## Finding the pressure at which HfPbSO2 (P4/mmm) reaches a wanted band gap

This search targets a band gap of 1.370 eV (within 0.005 eV) for HfPbSO2 (P4/mmm), varying the pressure. All runs use PBE in Quantum ESPRESSO 7.5. Runs can be performed at 0, 3, 6, 9 and 12 GPa, but not at any intermediate setting.

The first calculation, at 0 GPa, yields 1.478 eV.

Starting from an extreme setting, the first result came out too high. This leaves the settings on one side only, and the next run, with 6 GPa, yields 1.431 eV.

A straight line through the last two runs reaches the target at about 13.8 GPa. The nearest available setting, 12 GPa, gives 1.372 eV.

That result meets the target of 1.370 eV within the tolerance, and we stop after three runs.